# Target mean nearest-neighbour distance of MgPdSb (half-Heusler): scan over share of Pd replaced by Ag

We searched for the share of Pd replaced by Ag that brought the mean nearest-neighbour distance of MgPdSb (half-Heusler) to 2.731 Å, within 0.003 Å, using PET-OMAD-S calculations in UPET 0.3.1. Calculations were possible only at 0, 25, 50, 75 and 100 %, so the search was restricted to these settings.

The first run, at 25 %, gave 2.722 Å. Because the value was too low and one run could not tell the direction, the next run was placed at 75 %. It gave 2.738 Å. A linear estimate from the last two runs put the target at about 53 %, so we ran at 50 %, the closest setting available. It gave 2.730 Å. This was close enough to the target, and we stopped the search at that point.